Finding the pressure that gives Rb4PdPtF12 (R-3m) a target lattice parameter a

Here the goal is a lattice parameter a of 5.9537 Å for Rb4PdPtF12 (R-3m), to within 0.0200 Å, by adjusting the pressure. I did the calculations with PBE in VASP 6.6.1. Runs are only possible at 0, 1.5, 3 and 6 GPa, so I'll stick to those.

First I tried 0 GPa. That gives 6.2222 Å.

The current value is too high. I went to 3 GPa because pressure usually shortens the lattice parameters, and that run returned 5.9503 Å.

That meets the target within the tolerance, after two runs.